The longitudinal speed of sound across crystals of space group Pm-3m: looking for a given value

There are 13 crystals of space group Pm-3m to choose from. The target is a longitudinal speed of sound of 6.87 km/s, with a tolerance of 0.20 km/s. The candidates are calculated one after another with LDA in VASP. Earlier calculations give the mean nearest-neighbour distance for every candidate. We collect them in the following table.

```
candidate  mean nearest-neighbour distance (Å)
MgZn3Se4                                2.6353
SnPb3S4                                 2.9080
Mg3ZnO4                                 2.0899
Hf4CN3                                  2.2462
Sc3AlC                                  2.3992
RbAg3Cl4                                2.8080
YIn3N4                                  2.3382
Mg8SiGe3                                2.7220
RhRu3N                                  2.1258
Fe3RhN                                  2.0041
NaLi3H4                                 2.0883
Mg8Si3Ge                                2.7165
Hf4C3N                                  2.2754
```

Earlier results for crystals of space group Pm-3m show a trend. Those with a larger mean nearest-neighbour distance mostly have a lower longitudinal speed of sound. We use this to guide the choice.

The search begins with YIn3N4. Its longitudinal speed of sound is 6.45 km/s.

The value lies below the target. A crystal with a smaller mean nearest-neighbour distance is therefore next. This is Hf4CN3, at 2.2462 Å. The result is 6.30 km/s.

The result for Hf4CN3 moved away from the target, against the rule of thumb. So the mean nearest-neighbour distance is not all that counts. The search continues. Since the value is too low, the search moves to a smaller mean nearest-neighbour distance. The next candidate is RhRu3N, with 2.1258 Å. It gives 6.96 km/s.

This crystal meets the target. No further candidates need to be checked.